The question here is at which biaxial strain in the (001) plane the product of resistivity and mean free path of Hf2Au (I4/mmm) reaches 22.91 ×10⁻¹⁶ Ω m², within 0.02 ×10⁻¹⁶ Ω m². Calculations with r2SCAN in the unnamed plane-wave code are used to answer it. Calculations are available only at the following settings: 0, +0.8, +1.6 and +2.4 %.

We begin at +2.4 % and obtain 22.96 ×10⁻¹⁶ Ω m². Starting at the limit of the range, the first run gave too high a value. The remaining settings all lie on one side of it. Of these, +1.6 % comes next. Its run gives 22.91 ×10⁻¹⁶ Ω m². This is close enough to 22.91 ×10⁻¹⁶ Ω m² to end the search, which took two runs in total.